The task is to find the biaxial strain in the (100) plane at which the mean nearest-neighbour distance of HfRh3Ir3As4 (Amm2) reaches 2.4580 Å, within 0.0020 Å. Calculations with MACE-MPA-0 in MACE 0.3.16 answer it. Only -2, -1, 0, +1 and +2 % can be used. Other settings are not available for runs.

At +2 %, the first calculation gives 2.4909 Å. The value so far is too high. It is known that stretching a crystal usually moves its atoms apart. The next setting is therefore 0 %. It gives 2.4711 Å. A straight line through the last two runs reaches the target at about -1.3 %. The nearest available setting is -1 %. It gives 2.4586 Å. This is within the tolerance. The search ends.